This search looks for the strain along [110] under uniaxial stress that brings the density of Fe3Ni3Pt2 (P4mm) to 13.242 g/cm³ within 0.008 g/cm³. All runs use EAM in LAMMPS. Runs are possible only at the following settings: -4.5, -3, -1.5 and 0 %.

A first run at 0 % comes out at 13.079 g/cm³. So far the result is too low. It is known that stretching a crystal usually lowers its density. Following this, the search moves to -3 % and obtains 13.174 g/cm³. The linear estimate through the last two points is about -5.1 %. At -4.5 %, the nearest setting available, the result is 13.243 g/cm³. That is close enough to 13.242 g/cm³, and the search stops after three runs.